For Si3Ge3Sn4 (Imm2), the biaxial strain in the (001) plane is changed until the density is 5.206 g/cm³, within 0.010 g/cm³. All runs are done with LDA in CP2K 2026.2. Only the values -4.5, -3, -1.5 and 0 % can be sampled in the calculations.

At 0 %, the first run gives 5.120 g/cm³.

The value is too low at this point. We moved to -3 %, since stretching a crystal usually lowers its density. The new value is 5.306 g/cm³.

A linear estimate from the last two runs puts the target near -1.4 %. The closest setting is -1.5 %. It gives 5.212 g/cm³.

The result is within the tolerance, so the search stops. In total we made three runs.